We calculate the volume per atom of 14 crystals that contain mercury one by one with PET-OMat-S in UPET until one lands within 0.80 Å³ of 26.58 Å³. Each candidate's mean atomic mass is already known and appears below.

```
candidate,mean atomic mass (u)
Hg2Re2O7 (Fd-3m),80.51
Cr6HgGe (Pm-3),73.15
CuHgSeS (P3m1),93.79
MgAg2HgAs2S6 (P1),65.24
Hg4As2S (P4/mmm),140.61
Cd3HgSe2S2 (Pm),94.99
Hg2TeS (P3m1),140.21
Hg5Se4S (R3m),135.09
Cr2HgS4 (spinel),61.83
ZnHg2SeS2 (Imm2),101.61
HgPbSe2 (I4/mcm),141.43
Hg3Te2Se (Imm2),155.99
Cd3HgS4 (P3m1),83.26
HgPdSi2 (Cmcm),90.80
```

Within crystals that contain mercury, a higher mean atomic mass mostly means a larger volume per atom, as earlier results show. This trend steers the selection. We start with Hg4As2S, which gives 25.61 Å³. The result falls short of the target. We move to a higher mean atomic mass and take HgPbSe2 (141.43 u), which yields 26.24 Å³. That result matches the target within the tolerance, and this crystal is the one the search looks for.